Among 12 crystals that contain carbon, the search looks for a mean nearest-neighbour distance of 2.335 Å, within 0.020 Å. Each candidate receives its own calculation with r2SCAN in VASP. For every candidate, the mean atomic mass is already known and appears in the table.

| candidate | mean atomic mass (u) |
|---|---|
| TiRuWC (P-6m2) | 86.20 |
| HfTa2NbV2C4 (Pc) | 78.32 |
| Si6SnC7 (R3m) | 26.52 |
| SiCO4 (P321) | 17.35 |
| Si3C (Imm2) | 24.07 |
| ZrTa2C3 (P2_1/m) | 81.53 |
| Hf2Nb3C2N3 (Imm2) | 70.17 |
| Ta4Nb2CN2 (P1) | 105.52 |
| TaNbCN (R-3m) | 74.97 |
| GePb5C4 (P3m1) | 115.67 |
| MoSiC2 (P3m1) | 37.01 |
| Ti4Si3C (Fmmm) | 35.97 |

Earlier results for crystals that contain carbon show that those with a higher mean atomic mass mostly have a larger mean nearest-neighbour distance. This guides the choice of candidates.

The first result, for Hf2Nb3C2N3, is 2.223 Å. The result falls short of the target. The search moves to a higher mean atomic mass and takes TiRuWC (86.20 u), which gives 2.259 Å. Since the value lies below the target, the search picks Ta4Nb2CN2, whose mean atomic mass of 105.52 u is higher. It gives 2.163 Å. Ta4Nb2CN2 moves the result away from the target, which shows that the mean atomic mass alone does not decide the outcome. Since the value lies below the target, the search picks GePb5C4, whose mean atomic mass of 115.67 u is higher. It gives 2.345 Å. With this match, the search concludes after four runs.